### Which of the crystals that contain niobium has the density we want

I looked for a crystal with a density of 11.81 g/cm³, within 0.30 g/cm³, among 15 crystals that contain niobium, working through them one at a time with SevenNet-l3i5 in SevenNet.

For every candidate the mean atomic mass was already available, as the table below shows.

\begin{tabular}{lrr}
\hline
candidate & structure & mean atomic mass (u) \\
\hline
LiNbO3 & cubic perovskite & 29.57 \\
Zr3NbO8 & Amm2 & 41.21 \\
TaNbB2 & Amm2 & 73.87 \\
Sr4NbAsO8 & C2/m & 46.16 \\
TaNb & Cmmm & 136.93 \\
NaNbO3 & R3c & 32.78 \\
Ti3Nb2V2N7 & R3m & 37.81 \\
Ti3Nb3Al2C4 & P3m1 & 43.69 \\
Li2NbAsO6 & R3 & 27.77 \\
TaNb2In & P2/m & 120.40 \\
Zr2NbSiO8 & Cmmm & 35.95 \\
TiNbC & P3m1 & 50.93 \\
LiZrNbAu & Pmm2 & 97.01 \\
HfNb3N4 & Pm-3m & 64.15 \\
LiNbZnO4 & P4\_322 & 32.75 \\
\hline
\end{tabular}

In earlier results for crystals that contain niobium, the ones with a higher mean atomic mass mostly have a higher density too, so I picked candidates with that in mind. The search began with LiZrNbAu, at 8.79 g/cm³. Being too low, the result pointed to a crystal with a higher mean atomic mass. That was TaNb, at 136.93 u, with a result of 12.42 g/cm³. From a straight line through the last two results I estimated a mean atomic mass of about 130.22 u, and TaNb2In, at 120.40 u, was the closest one still untried. Its result was 10.26 g/cm³. We have now finished three runs without finding a suitable crystal. Taken together, the search rule and the results suggest a mean atomic mass somewhere between 120.40 u and 136.93 u, with 11.81 g/cm³ as the value we were after, but there is no candidate left to try in that range. For reference, the closest value came from TaNb, which gave 12.42 g/cm³.